# A target change in volume per atom among lead-doped crystals

The question: which of 17 lead-doped crystals has a change in volume per atom of 0.708 %, within 0.100 %? The change in volume per atom is calculated with PET-OMat-S+D3(BJ) in UPET, one candidate at a time.

For each candidate, earlier calculations provide the distance to the site's neighbours. These values are collected below.

| candidate | crystal structure | defect | mean distance to neighbours (Å) |
|---|---|---|---|
| YPtSb | half-Heusler | Pb-doped, cell of 24 atoms | 2.87 |
| BaAu2SnS4 | C222_1 | Pb-doped, cell of 32 atoms | 2.59 |
| LiAlO2 | R-3m | Pb-doped, −0.75% biaxial strain in the (0001) plane, cell of 28 atoms | 2.20 |
| ScN | zinc blende | Pb-doped, cell of 32 atoms | 2.22 |
| AlIn5As6 | Cm | Pb-doped, cell of 48 atoms | 2.72 |
| GaIn3Se3S | P3m1 | Pb-doped, cell of 32 atoms | 2.83 |
| CaF2 | fluorite | Pb-doped, cell of 48 atoms | 2.51 |
| ScAlGa2N4 | P-42m | Pb-doped, cell of 32 atoms | 2.20 |
| LiHO | P4/nmm | Pb-doped, −1% biaxial strain in the (001) plane, cell of 24 atoms | 2.33 |
| Sc2InN3 | Immm | Pb-doped, cell of 30 atoms | 2.37 |
| AlGaPN | P3m1 | Pb-doped, cell of 32 atoms | 2.41 |
| Sr2ZrSnO6 | I4/m | Pb-doped, cell of 30 atoms | 2.76 |
| BiSe | P-3m1 | Pb-doped, cell of 36 atoms | 3.04 |
| GaIn3Se4 | P3m1 | Pb-doped, cell of 32 atoms | 2.84 |
| Si3Bi2O9 | P6_3/m | Pb-doped, cell of 28 atoms | 2.27 |
| Al3GaB2N6 | Cm | Pb-doped, cell of 36 atoms | 2.11 |
| ScAlSe3 | P3m1 | Pb-doped, cell of 35 atoms | 2.84 |

For lead-doped crystals, distance to the site's neighbours and change in volume per atom tend to move in opposite directions. A larger distance to the site's neighbours mostly means a smaller change in volume per atom. This trend steers the search.

First candidate: Pb-doped CaF2, with a change in volume per atom of 1.753 %.

Above the target, so we move to a larger distance to the site's neighbours. Pb-doped AlIn5As6 (2.72 Å) yields 0.659 %.

The target was 0.708 %. This crystal meets it, so the search stops here.